# Target minimum direct gap of HfTiSi2C4 (P3m1) reached through the biaxial strain in the (0001) plane

The aim is a minimum direct gap of 1.12 eV for HfTiSi2C4 (P3m1), within 0.01 eV. The biaxial strain in the (0001) plane required is searched for with PBE in VASP 6.6.1. No settings other than -3, -1.5, 0, +1.5 and +3 % were considered in the runs.

Starting at 0 %, a value of 1.07 eV is obtained. This is too low, and the direction of the required change is not known from one run, so a second run is made at -1.5 %. It gives 1.02 eV. Linear estimation from the last two results gives about +1.5 %. At +1.5 %, the nearest setting available, 1.12 eV is obtained. The target is thus met within the tolerance after three runs.